## Which of the point defects in crystals that contain sulfur has the wanted defect formation energy

PBEsol calculations in Quantum ESPRESSO are used to find, among 12 point defects in crystals that contain sulfur, one with a defect formation energy of 3.5 eV. A result within 0.2 eV counts as a match. Candidates are calculated one by one.

Below is the maximum shift of a host atom for every candidate. These values were calculated earlier.

```
candidate   crystal structure                                                                                 defect  max. shift of a host atom (Å)
Zn2SeS                  P-4m2                    Se vacancy, +2% biaxial strain in the (001) plane, cell of 31 atoms                          0.700
Pb6SeS5                  P2/m                                              S vacancy (site 3 of 3), cell of 23 atoms                          0.074
Al2CS                      Cm  Al vacancy (4-fold site), −1.6% biaxial strain in the (11-20) plane, cell of 31 atoms                          0.250
LiHS                   Pmc2_1                                              S vacancy (site 2 of 2), cell of 23 atoms                          1.580
Pb2SeS                   Pmmm           Se-on-S antisite, +0.75% biaxial strain in the (100) plane, cell of 32 atoms                          0.051
ZrS2                        –                                                     S vacancy, sheet, cell of 35 atoms                          0.387
Zn6TeSe3S2               P3m1                                       Se-on-S antisite (site 2 of 2), cell of 36 atoms                          0.090
Cd5HgS6                  P3m1                                      Hg-on-Cd antisite (site 4 of 5), cell of 36 atoms                          0.022
Hg6Te3Se2S               P3m1                                             Se vacancy (site 1 of 2), cell of 35 atoms                          1.847
Cd4Se3S                 P-43m                                                     S-on-Se antisite, cell of 32 atoms                          0.087
Nb2CS                P6_3/mmc                                                            C vacancy, cell of 31 atoms                          0.056
Sc2SO2               P6_3/mmc                                                       S interstitial, cell of 31 atoms                          0.999
```

The choice is guided by earlier results for point defects in crystals that contain sulfur. In these, a larger maximum shift of a host atom mostly comes with a higher defect formation energy.

The search starts with the S interstitial in Sc2SO2. The result is 3.9 eV. This is too high. A crystal with a smaller maximum shift of a host atom is next: the Se vacancy in Zn2SeS, with 0.700 Å. It gives 3.6 eV. This crystal is the one sought. The search ends.